The question considered here is the strain along [111] under uniaxial stress at which SrGe2PbO6 (Fm-3m) attains a band gap of 0.368 eV, with a tolerance of 0.008 eV. Calculations with rSCAN, carried out in VASP 6.6.1, are used to answer it. Prior to these calculations, the structures had been relaxed with HSE06. Calculations are available only at -1.5, -0.75, 0, +0.75 and +1.5 %.

Initially, a run is made at 0 %. It returns 0.463 eV. Since the result exceeds the target and the direction of the dependence is not yet known, a further run follows at −1.5 %. The result there is 0.533 eV. A straight line through the last two runs reaches the target at about +2.04 %. The nearest available setting lies at +1.5 %, where the result is 0.369 eV. The value is thus close enough to the target of 0.368 eV, and the search concludes.